Using r2SCAN in the unnamed plane-wave code, the strain along [001] under uniaxial stress was adjusted from run to run to bring the volume per atom of Ca3Cu2Cl2O4 (I4/mmm) to 14.704 Å³, within 0.030 Å³. The available settings are limited to -2.4, -1.2, 0, +1.2 and +2.4 %.

Run 1 is at +1.2 % and gives 14.547 Å³. It is known that stretching a crystal usually gives it more volume. As the value at this point was too low, +2.4 % was chosen next and returned 14.691 Å³. That lies close enough to 14.704 Å³, and the search stops after two runs.